Screening crystals that contain aluminium for a wanted band gap

The question is which of 11 crystals that contain aluminium reaches a band gap of 2.8 eV, to within 0.2 eV. Each candidate is calculated in turn using DD-RSH-CAM in the unnamed plane-wave code. The calculations used crystal structures that had been relaxed beforehand with r2SCAN.

For every candidate, the mean atomic mass is known beforehand, as shown below.

```
candidate  structure  mean atomic mass (u)
AlIn3O6           R3                 46.74
NbAlO4          C2/m                 30.65
Al2O3           R-3c                 20.39
CaAlNO        Pmc2_1                 24.27
AlGa7N8         P3m1                 39.19
YAlO3           R-3c                 32.78
Al2Ga3N5        Imm2                 33.32
AlN         wurtzite                 20.49
Al2Ga3P5        Imm2                 41.80
AlAgSe2        I-42d                 73.20
Ba2TaAlO6      Fm-3m                 57.86
```

For crystals that contain aluminium, earlier results show that a higher mean atomic mass mostly goes with a smaller band gap, and the choice of candidates followed this trend.

Starting with YAlO3, the calculated band gap is 8.3 eV. Since the value is too high, the next candidate is AlAgSe2, with a higher mean atomic mass of 73.20 u. Its result is 2.8 eV. The result for AlAgSe2, 2.8 eV, is close enough to 2.8 eV, and the search ends here.